## In search of the right pressure: the lattice thermal conductivity at 300 K of CaClF (P4/nmm)

Calculations with PET-OMAD-S+D3(BJ), performed in UPET, are used to locate the pressure at which CaClF (P4/nmm) has a lattice thermal conductivity at 300 K of 4.2 W/(m K), within 0.2 W/(m K). Within this study, a crystal can be computed at 0, 2, 4 and 6 GPa only.

The first run, at 4 GPa, gives 6.8 W/(m K).

The value exceeds the target. Since one point alone gives no direction, a further run follows at 0 GPa, yielding 4.3 W/(m K). This meets the target within the tolerance, and two runs were needed in all.